The question is at which biaxial strain in the (001) plane the minimum direct gap of SrCa3Zn2N4 (Amm2) reaches 1.168 eV, within 0.004 eV. It is answered by r2SCAN calculations in GPAW. Runs may be carried out at -0.75, 0, +0.75 and +1.5 %, and at no other settings.

First, 0 % is tried. This gives 1.197 eV.

This is too high, and with one run it is not yet known which way to go. A second run is made at +0.75 %, giving 1.226 eV.

From a straight line through the last two results, the target is expected near -0.75 %. The run is made at -0.75 % and gives 1.166 eV.

The target of 1.168 eV is reached within the tolerance. No further settings were tried.